## Strain along [110] under uniaxial stress needed for a chosen volume per atom in Mg2SeS (P4/mmm)

I look for the strain along [110] under uniaxial stress that gives Mg2SeS (P4/mmm) a volume per atom of 18.92 Å³, within 0.02 Å³. Method: PBEsol, run in VASP 6.6.1. I have no settings other than -1.5, -0.75, 0, +0.75 and +1.5 % to work with.

First run, at -1.5 %: 18.65 Å³.

Current result: too low. Because stretching a crystal usually gives it more volume, the next setting is 0 %. It gives 18.81 Å³.

From a straight line through the last two runs: about +1.03 %. Next run at +0.75 %, the closest I can use. Result: 18.89 Å³.

Right way, too small a step. I try +1.5 %, which gives 18.97 Å³.

I found no setting within the tolerance. Between the neighbours +0.75 % and +1.5 % the result passes 18.92 Å³, at about +1.03 % if I draw a straight line. The nearer of the two is +0.75 %, with 18.89 Å³.

I collect all runs in the table below, earliest first.

```
strain (%)  volume per atom (Å³)
-1.5                       18.65
0                          18.81
0.75                       18.89
1.5                        18.97
```